Calculations with PBE+D3(BJ) in VASP 6.6.1 locate the biaxial strain in the (0001) plane that brings the in-plane stress of LuNbSe4 (P-6m2) to -0.7 GPa, within 0.1 GPa. Results are available solely for -1, -0.5, +0.5 and +1 %.

At -1 % the result is -1.3 GPa.

With the current value too low, the search moves to -0.5 %, because more stretching needs more tensile stress. This setting gives -0.6 GPa. As this lies within the tolerance, no further runs are needed. The search took two runs.